# Target maximum gap near the Fermi level among point defects in crystals that contain scandium

The aim is to find, among 12 point defects in crystals that contain scandium, a crystal whose maximum gap near the Fermi level is 0.651 eV within 0.100 eV. Each candidate is calculated in turn with PBEsol in Quantum ESPRESSO.

The distance to the site's neighbours of each candidate is known from earlier calculations. The values are listed below.

<table>
<tr><th>candidate</th><th>crystal structure</th><th>defect</th><th>mean distance to neighbours (Å)</th></tr>
<tr><td>ScAl2GaN4</td><td>P3m1</td><td>Zn-doped, cell of 32 atoms</td><td>2.025</td></tr>
<tr><td>Sc2Si2O7</td><td>C2/m</td><td>16.7% Pb</td><td>2.366</td></tr>
<tr><td>ScInCu2O4</td><td>P2/m</td><td>Cd-doped, cell of 32 atoms</td><td>2.294</td></tr>
<tr><td>ScGaInN3</td><td>P3m1</td><td>Si-doped, cell of 24 atoms</td><td>2.028</td></tr>
<tr><td>ScAlN2</td><td>P-3m1</td><td>Cd-doped, cell of 48 atoms</td><td>2.242</td></tr>
<tr><td>Sc3In2N5</td><td>R-3m</td><td>6.67% S</td><td>2.492</td></tr>
<tr><td>Sc3AlN4</td><td>R-3m</td><td>25% S</td><td>2.543</td></tr>
<tr><td>ScGa2InO6</td><td>P-3m1</td><td>Al-doped, cell of 30 atoms</td><td>1.868</td></tr>
<tr><td>ScAl3N4</td><td>P3m1</td><td>Si-doped, cell of 32 atoms</td><td>1.800</td></tr>
<tr><td>ScInN2</td><td>P2/m</td><td>12.5% Si</td><td>2.082</td></tr>
<tr><td>Sc3InN4</td><td>I4/mmm</td><td>Pb-doped, cell of 32 atoms</td><td>2.350</td></tr>
<tr><td>Sc2AlIn2N5</td><td>R3m</td><td>Cd-doped, cell of 40 atoms</td><td>2.297</td></tr>
</table>

Earlier results for point defects in crystals that contain scandium show that those with a larger distance to the site's neighbours mostly have a smaller maximum gap near the Fermi level. This guides the choice among the candidates. For Sc2Si2O7 with 16.7% Pb, the first candidate, the maximum gap near the Fermi level is 3.165 eV. This result is too high, so the next candidate should have a larger distance to the site's neighbours. It is Sc3AlN4 with 25% S, with a distance to the site's neighbours of 2.543 Å, and gives 0.202 eV. A straight line through the last two results puts the target at a distance to the site's neighbours of about 2.516 Å. Of the remaining candidates, Sc3In2N5 with 6.67% S comes nearest, with 2.492 Å. It gives 0.619 eV. This value is within the tolerance. The search ends with this crystal, after three runs.